For AlGa2As3 (Imm2), the biaxial strain in the (001) plane is sought that gives a volume per atom of 23.520 Å³ to within 0.030 Å³. Each setting is evaluated with PET-OMat-S in UPET 0.3.1. Calculations are available only at -0.8, 0, +0.8 and +1.6 %, so the question can be answered only for these settings.

The first run, at 0 %, gives 23.722 Å³. It is known that stretching a crystal usually gives it more volume. With the current value too high, the search therefore continues at −0.8 %, where the result is 23.507 Å³. The result is close enough to the target value of 23.520 Å³, so the search ends after two runs.